Searching among crystals of space group Ama2 for a given band gap

Among 12 crystals of space group Ama2, we look for one whose band gap comes to 3.052 eV, allowing 0.100 eV. The band gap is obtained with PBE in Quantum ESPRESSO 7.5, candidate by candidate. For every candidate the mean atomic mass is known in advance. The values are given below.

```
candidate   mean atomic mass (u)
Fe2PbO4                    54.70
Ca2SnS4                    46.73
HfNbN2                     74.85
ZnGa2S4                    47.58
GaInAg2Se4                 89.52
BaMgSe2O7                  39.23
GaInAg2Te4                113.84
KNbCu2Se4                  71.87
Sr2SnS4                    60.31
Al2GaBN4                   23.82
BaMgS2O7                   30.70
NbV2Zn                     65.04
```

Within crystals of space group Ama2, earlier results show the band gap mostly falling as the mean atomic mass rises, so that a higher mean atomic mass points to a smaller band gap. This guides the selection.

We begin with HfNbN2, which gives 0.000 eV. Below the target as it is, this result calls for a crystal with a lower mean atomic mass. The choice falls on Al2GaBN4, with 23.82 u, which gives 2.999 eV. Since this falls within the tolerance, the search is complete and this crystal is the answer.